Which of 8 crystals of space group I4/mmm that contain indium has a Fermi velocity of 2.7 ×10⁵ m/s, within 0.4 ×10⁵ m/s? To find out, the Fermi velocity is calculated with PBEsol in Quantum ESPRESSO 7.5 for one candidate at a time.

The following table gives the mean nearest-neighbour distance for each candidate. All values come from earlier calculations.

```
candidate,mean nearest-neighbour distance (Å)
Cr2In,2.513
Na3In,3.416
InNi3,2.574
InAu2,2.815
TiIn2,2.927
InHg2,3.141
In,3.276
In2Hg,3.162
```

The search is guided by a trend seen in earlier results for crystals of space group I4/mmm that contain indium, namely that those with a larger mean nearest-neighbour distance mostly also have a higher Fermi velocity.

The search opens with In, which gives 15.2 ×10⁵ m/s.

This is too high, so the next candidate should have a smaller mean nearest-neighbour distance. We take Cr2In, with a mean nearest-neighbour distance of 2.513 Å, and obtain 2.9 ×10⁵ m/s.

With this value inside the tolerance, the search is complete after two runs, and this crystal is the one sought.